### Mean nearest-neighbour distance of Mg3ZnO4 (Pm-3m) as a function of biaxial strain in the (001) plane

We want the biaxial strain in the (001) plane at which Mg3ZnO4 (Pm-3m) has a mean nearest-neighbour distance of 2.0462 Å, to within 0.0030 Å. The runs below use r2SCAN in VASP. Keep in mind that the calculations are available at -3, -2, -1 and 0 % and at no other settings.

Starting at 0 %, we obtain 2.1084 Å. At this point the result is too high. It is known that stretching a crystal usually moves its atoms apart. Following that, the next run uses -1 %, and the value there is 2.0873 Å. A straight line through the last two runs reaches the target at about -2.9 %. The nearest available setting is -3 %, which gives 2.0451 Å. This falls inside the tolerance, so no further runs are needed. In total the search took three runs.